### Setting the volume per atom of Pt3IrSi4 (Pm) by strain along [001] under uniaxial stress

Which strain along [001] under uniaxial stress gives Pt3IrSi4 (Pm) a volume per atom of 14.457 Å³? A deviation of up to 0.007 Å³ is accepted. The volume per atom is calculated with PBEsol in Quantum ESPRESSO. Only -3, -2, -1 and 0 % are open to calculation.

Start at 0 %. This gives 14.606 Å³. The result is too high, and stretching a crystal usually gives it more volume. So -1 % is the next setting. It yields 14.556 Å³. By a linear estimate, the target lies at about -3.0 %. The closest available setting is -3 %, and it gives 14.460 Å³. Close enough to the target of 14.457 Å³. The search ends after three runs.

The table lists all runs in the order they were made.

| strain (%) | volume per atom (Å³) |
|---|---|
| 0 | 14.606 |
| -1 | 14.556 |
| -3 | 14.460 |